## Picking a crystal from sheets that contain sulfur to match a set electron affinity

The task is to pick from 13 sheets that contain sulfur one whose electron affinity is 3.604 eV, to within 0.090 eV. I run rev-vdW-DF2 calculations in CP2K for one candidate after another. From earlier calculations, the candidates have the following band gaps.

\begin{tabular}{lrr}
\hline
candidate & form & band gap (eV) \\
\hline
SnS & single layer & 1.621 \\
ZrSeS & 2 layers & 0.600 \\
HfSeS & single layer & 0.831 \\
PbS & single layer & 1.751 \\
WS2 & turned 180°, S over S & 1.652 \\
NbS2Cl2 & 2 layers & 1.464 \\
GeS & 2 layers & 1.532 \\
HfS3 & single layer & 1.181 \\
HfPtS4 & 2 layers & 0.932 \\
PtSnSe2S2 & 2 layers & 0.811 \\
PtSnSe3S & 2 layers & 0.561 \\
HfS2 & 2 layers & 1.245 \\
BiSbS3 & single layer & 0.847 \\
\hline
\end{tabular}

In earlier results for sheets that contain sulfur, the electron affinity is mostly smaller when the band gap is larger. This tells me which candidate to try. First I calculate HfSeS: 5.170 eV. To bring the value down I need a larger band gap, so I calculate GeS (1.532 eV) and find 3.634 eV. The result is within the tolerance, so this is the crystal I wanted.